**Identifying, among crystals of two elements, a crystal with a given minimum optical phonon frequency**

Which of 13 crystals of two elements comes to a minimum optical phonon frequency of 81.9 cm⁻¹, within 5.0 cm⁻¹, was determined through successive PBE+D3 calculations in SIESTA, one candidate per run.

The mean nearest-neighbour distance of each candidate is known from earlier calculations and is listed in the following table.

| candidate | mean nearest-neighbour distance (Å) |
|---|---|
| InTe (P6_3/mmc) | 2.84 |
| GeO2 (rutile) | 1.91 |
| Bi2Se3 (R-3m) | 2.94 |
| BP (wurtzite) | 1.97 |
| SnO2 (rutile) | 2.10 |
| ZnSe (P6_222) | 2.51 |
| InSe (P6_3/mmc) | 2.69 |
| MgF2 (rutile) | 2.02 |
| BaO2 (I4/mmm) | 1.91 |
| ZnO (wurtzite) | 2.00 |
| ZnTe (P6_222) | 2.70 |
| InSe (C2/m) | 2.72 |
| Ga2S3 (Cc) | 2.28 |

The choice was guided by earlier results for crystals of two elements, in which a larger mean nearest-neighbour distance usually accompanied a lower minimum optical phonon frequency. A calculation for InSe (P6_3/mmc), the first candidate, yields 19.4 cm⁻¹. The value being too low, the search turns to SnO2, which has a smaller mean nearest-neighbour distance (2.10 Å). Its calculated value is 81.1 cm⁻¹. Its result meets the target of 81.9 cm⁻¹ within the tolerance, which identifies it as the crystal sought.